Search among crystals that contain antimony for a crystal with the wanted density of states near the Fermi level

Among 9 crystals that contain antimony, we look for one whose density of states near the Fermi level equals 0.53 states/eV per atom, within 0.01 states/eV per atom, calculating one candidate after another with PBE in VASP. Earlier calculations provide the following values of the mean nearest-neighbour distance for the candidates.

```
candidate	mean nearest-neighbour distance (Å)
CdRuSbP (R3m)	2.396
AlB4Sb5 (R3m)	2.323
VWSb2 (P-6m2)	2.717
ZnGaHgSb2 (P2/m)	2.893
AlGaSbP3 (Imm2)	2.449
In2Ag4SnSb (Pmm2)	2.926
Ca2FeSbO6 (P4/mmm)	2.083
SnSb (WC type)	3.359
Zn5Sb (R32)	2.668
```

The search draws on earlier results for crystals that contain antimony, which show that a larger mean nearest-neighbour distance mostly comes with a higher density of states near the Fermi level.

The first candidate is AlGaSbP3, with a density of states near the Fermi level of 0.32 states/eV per atom. This is too low, so the next candidate has a larger mean nearest-neighbour distance: ZnGaHgSb2, at 2.893 Å. It gives 0.44 states/eV per atom. A straight line through the last two results puts the target at a mean nearest-neighbour distance of about 3.226 Å. Of the remaining candidates, SnSb comes nearest (3.359 Å) and gives 0.53 states/eV per atom. This crystal matches the target of 0.53 states/eV per atom, so no further candidate is needed.